# Which biaxial strain in the (0001) plane brings InS (P-6m2) to the target mean nearest-neighbour distance?

The aim is to find the biaxial strain in the (0001) plane at which InS (P-6m2) reaches a mean nearest-neighbour distance of 2.523 Å, to within 0.003 Å. We use LDA calculations, run in CP2K. We can only run the calculation at -1.5, 0, +1.5 and +3 %.

The first run, at +1.5 %, gives 2.517 Å. So far the result is too low. We know that stretching a crystal usually moves its atoms apart, and that points the search toward +3 %. The run with +3 % gave 2.531 Å. The search ends without a match. Results for +1.5 % and +3 %, two neighbouring settings, fall on either side of 2.523 Å, and neither is close enough. The nearest is +1.5 %, which gave 2.517 Å. Interpolating linearly between them gives about +2.1 % for the target.